# Searching films that contain molybdenum for a given surface energy

Find, among 12 films that contain molybdenum, one with a surface energy of 2.18 J/m² within 0.10 J/m². Each candidate is calculated in turn with PBE in the unnamed plane-wave code. Below, mean nearest-neighbour distance for each candidate, taken from earlier calculations.

\begin{tabular}{lrrr}
\hline
candidate & crystal structure & film & mean nearest-neighbour distance (Å) \\
\hline
MnMoO4(001) & P2/c & 7.5 Å & 1.8397 \\
W3Mo(010) & Cmmm & 9.0 Å & 2.6851 \\
W5Mo2(100) & Fmmm & 4.8 Å & 2.5651 \\
MoC(11-20) & WC type & 4.4 Å & 2.0753 \\
MoSiGe(100) & Pmn2\_1 & 6.8 Å & 2.5191 \\
NbWMo2(010) & Cmm2 & 4.5 Å & 2.5738 \\
WMoC(100) & I-4m2 & 6.5 Å & 2.0792 \\
MoPbO4(001) & I4\_1/a & 12.3 Å & 1.9075 \\
HfMoN2(11-20) & P-6m2 & 7.3 Å & 2.0732 \\
WMoSi4(100) & Cmmm & 9.1 Å & 2.5412 \\
Na3WMo2O6(100) & C2/m & 15.2 Å & 2.1121 \\
MoSiC2(11-20) & P6\_3mc & 6.2 Å & 1.8752 \\
\hline
\end{tabular}

For films that contain molybdenum, earlier results show that those with a larger mean nearest-neighbour distance mostly have a higher surface energy, so the choice follows mean nearest-neighbour distance. The search begins with NbWMo2(010), giving 2.69 J/m². Too high, so the next pick has a smaller mean nearest-neighbour distance: MoSiGe(100), 2.5191 Å, giving 1.94 J/m². By a straight line through the last two points, the target needs a mean nearest-neighbour distance near 2.5366 Å. WMoSi4(100), with 2.5412 Å, is closest among the rest and yields 2.22 J/m². This crystal meets the tolerance and ends the search.